We search for the pressure at which the minimum direct gap of AlGa3O6 (Cm) reaches 3.6 eV within 0.1 eV, computing each run with SCAN in VASP. Before these calculations, we relax the crystal structures with PBE. The setup permits runs at 0, 2, 4 and 8 GPa. No intermediate or further settings enter the calculation.

We begin with a run at 2 GPa. It gives 3.3 eV. We are below the target and do not yet know the direction, so we probe 4 GPa. The result is 3.4 eV.

From a linear estimate through the last two points, the target lies at about 8.0 GPa. At the nearest setting, 8 GPa, we find 3.6 eV. That meets the tolerance, so no further run is needed.